The question is which of 10 crystals of space group Fddd that contain oxygen has a volume per atom within 0.10 Å³ of 13.74 Å³. PBE+U calculations in VASP 6.6.1 are done for one candidate at a time. The following table gives the known mean atomic mass of every candidate.

```
candidate,mean atomic mass (u)
Na3Ca2VO6,25
CaCr2As2O10,30
V2HgPt2O8,63
CaCr2P2O10,24
BaCr2P2O10,31
Mn2HgO4,53
SrCr2P2O10,28
Tl3Ni2O4,88
Mn2Ag4O5,56
Fe2HgN2O8,36
```

Among crystals of space group Fddd that contain oxygen, a higher mean atomic mass has mostly gone together with a larger volume per atom in earlier results, and the choice was made accordingly. The first calculation is for SrCr2P2O10 and gives 11.62 Å³. The value is under the target. Next is Mn2Ag4O5, whose mean atomic mass is higher, at 56 u. The result is 13.59 Å³. The value is below the target, and V2HgPt2O8, with a higher mean atomic mass of 63 u, is tried next. It gives 14.50 Å³. Based on the results and the rule used to guide the search, the crystal sought should have a mean atomic mass between 56 u and 63 u. None of the remaining candidates falls within these limits, so the search was stopped. The nearest value came from Mn2Ag4O5 (13.59 Å³).